We look for the biaxial strain in the (100) plane that brings the band gap of LaVO4 (I4_1/amd) to 2.952 eV, within 0.005 eV, using PBE calculations in GPAW. We can compute the crystal only at -1, 0, +1 and +2 %.

Starting at 0 %, we get 2.994 eV. This exceeds the target. A second setting, +1 %, tells us more: it gives 2.949 eV. This one is within the tolerance, and the search finishes.